Which of 9 crystals of space group P3m1 has a maximum zone-centre phonon frequency without LO shift of 737.0 cm⁻¹, within 20.0 cm⁻¹, is determined by calculating the maximum zone-centre phonon frequency without LO shift of one candidate at a time with r2SCAN+D3(BJ) in the unnamed plane-wave code. Values of mean nearest-neighbour distance for the candidates, as obtained in earlier calculations, are collected below.

| candidate | mean nearest-neighbour distance (Å) |
|---|---|
| W2Te3Se | 2.66 |
| AlAgSe2 | 2.53 |
| InAlN2 | 1.95 |
| BiTeI | 3.12 |
| ZrSnSe2S2 | 2.61 |
| MgZn3S4 | 2.33 |
| Zn2SeS | 2.35 |
| Ga3InS4 | 2.38 |
| AlAgO2 | 1.97 |

For crystals of space group P3m1, earlier results indicate that the maximum zone-centre phonon frequency without LO shift is mostly lower where the mean nearest-neighbour distance is larger. This trend is used to select the next candidate. The first calculation, for AlAgSe2, gives 369.5 cm⁻¹. This is below the target, so a crystal with a smaller mean nearest-neighbour distance is taken next: InAlN2, with a mean nearest-neighbour distance of 1.95 Å. It gives 732.8 cm⁻¹. With this result the target of 737.0 cm⁻¹ is met within the tolerance, and the search among the crystals ends here.